## Searching crystals that contain cobalt for a given density

Which crystal, of 11 crystals that contain cobalt, reaches a density of 8.8 g/cm³, within 0.2 g/cm³? Candidates are calculated singly with PBE in VASP 6.6.1. The table lists the known mean atomic mass for each candidate.

| candidate | structure | mean atomic mass (u) |
|---|---|---|
| CoPdRu2 | P4/mmm | 91.87 |
| CoNi3Si8 | Pm-3m | 38.31 |
| Zr3AlCo8 | R3m | 64.34 |
| CoPd3B2 | Fmm2 | 66.64 |
| Co2PtRh | R-3m | 103.96 |
| CoPtSiGe | Pmn2_1 | 88.68 |
| LaMnCo | Imma | 84.26 |
| Co8SiGe3 | P-6m2 | 59.79 |
| Ti2Al3Co3 | P-4m2 | 44.18 |
| Co3B | P-3m1 | 46.90 |
| TiAl4CoNi2 | Pmmm | 41.51 |

For crystals that contain cobalt, earlier results link a higher mean atomic mass to a higher density in most cases, which helps pick the next candidate.

The first candidate is Ti2Al3Co3, with a density of 5.5 g/cm³.

That is too low, so the next candidate has a higher mean atomic mass: CoPd3B2, at 66.64 u. It gives 9.9 g/cm³.

Linear estimate: a mean atomic mass of about 61.03 u. Nearest remaining candidate: Co8SiGe3, at 59.79 u. Result: 8.7 g/cm³.

The result lies within the tolerance, so this is the crystal being sought.